### Crystals that contain arsenic: looking for a chosen density

The aim is to find, among 14 crystals that contain arsenic, one whose density is 5.30 g/cm³ to within 0.20 g/cm³. Each candidate is calculated in turn with PBE, using GPAW. The mean atomic mass of each candidate is known beforehand and is shown below.

| candidate | structure | mean atomic mass (u) |
|---|---|---|
| BeGeAs2 | R3m | 57.9 |
| FeAs2 | Pnnm | 68.6 |
| InCd3As2P | P-6m2 | 90.4 |
| KSr2AsCl2 | P-6m2 | 60.0 |
| Li2ZnCdAs2 | P-4m2 | 56.9 |
| K4HgAs2 | R-3m | 72.4 |
| Ga2AsP | Pmn2_1 | 61.3 |
| In2SbAs | C222 | 106.6 |
| AlGaAsN | P3m1 | 46.4 |
| In2SbAs | P3m1 | 106.6 |
| Cu4AgAs3S4 | Pm | 59.6 |
| Ga2InSbAs2 | I-4m2 | 87.6 |
| ZnGeAs2 | I-42d | 72.0 |
| InBSbAs | Pmm2 | 80.6 |

Past results for crystals that contain arsenic point the way: a higher mean atomic mass has mostly come with a higher density, and the choice follows from that.

Our first calculation is for Ga2AsP and gives 4.51 g/cm³.

That is too low, so a crystal with a higher mean atomic mass is next: K4HgAs2, whose mean atomic mass is 72.4 u. It gives 3.06 g/cm³.

The step to K4HgAs2 went against expectations and away from the target. The mean atomic mass alone does not decide the outcome, and we continue from here. Since we are below the target, we move to a higher mean atomic mass. The candidate is In2SbAs (P3m1) (106.6 u), and it gives 5.41 g/cm³.

This is the crystal we were looking for, so the search stops here.